Selecting from crystals of space group P6_3/mmc that contain nitrogen by their elastic constants C33

The aim of this search is to find which of 11 crystals of space group P6_3/mmc that contain nitrogen has an elastic constant C33 of 383.7 GPa, within 30.0 GPa. The elastic constant C33 is calculated with PET-OMAD-S in UPET for one candidate at a time. Earlier calculations give the volume per atom for each candidate, as shown in the following table.

| candidate | volume per atom (Å³) |
|---|---|
| MoN2 | 9.295 |
| RuMoN2 | 9.720 |
| AlSn2N | 18.163 |
| Hf4AlN3 | 13.410 |
| Li3N | 8.421 |
| Hf2SN2 | 13.888 |
| AlCN2 | 8.869 |
| TlCN2 | 16.492 |
| GaCN2 | 10.866 |
| AlW2N | 12.633 |
| Ba3AgN | 33.719 |

Among crystals of space group P6_3/mmc that contain nitrogen, earlier results show that those with a larger volume per atom mostly have a lower elastic constant C33. This trend guided the choice of candidates. Starting with RuMoN2, the calculated elastic constant C33 is 613.0 GPa. The value exceeds the target, and the search therefore moves to a larger volume per atom. For Hf2SN2, with a volume per atom of 13.888 Å³, the result is 270.2 GPa. By a linear estimate from the last two runs, the target lies at a volume per atom of about 12.508 Å³. The calculation for the nearest remaining candidate, AlW2N with 12.633 Å³, gives 408.3 GPa. Since this lies within the tolerance, the crystal in question is the one sought, and the search stops after three runs.